## Finding the isotropic strain at which TaN (rock salt) reaches a target energy above the undeformed crystal

We sought the isotropic strain at which the energy above the undeformed crystal of TaN (rock salt) reaches 5.3 meV/atom, within 0.3 meV/atom, using PBEsol calculations in the unnamed code. Within this study, runs can be made at -5.01, -2.47, -0.75 and -0.71 % and at no other setting.

Our initial setting of -0.75 % gives 6.1 meV/atom. At this stage the result was too high. It is known that the energy rises as the crystal is deformed further, so -0.71 % was chosen next, giving 5.4 meV/atom. This lies within the tolerance, and the search for 5.3 meV/atom ended after two runs.